At which pressure does the minimum direct gap of Ga4InP5 (R3m) come to 0.94 eV, within 0.01 eV? We settle this by calculations with PBE in CP2K 2026.2. Calculations are available only at the following settings: 0, 0.5, 1 and 1.5 GPa.

The search opens with a run at 0 GPa, which gives 0.86 eV. The opening run was placed at the edge of the range of settings. Its result fell short of the target, which leaves only the settings on one side to explore. Moving to 0.5 GPa gives 0.90 eV. From a linear estimate based on the last two runs, the target should be reached near 1.00 GPa. The closest setting we can use is 1 GPa, and it yields 0.94 eV. The result lies within the tolerance of the target value, so no further runs are needed.

It is useful to see these runs side by side, so the table below repeats each of them in the order in which it was made.

| pressure (GPa) | minimum direct gap (eV) |
|---|---|
| 0 | 0.86 |
| 0.5 | 0.90 |
| 1 | 0.94 |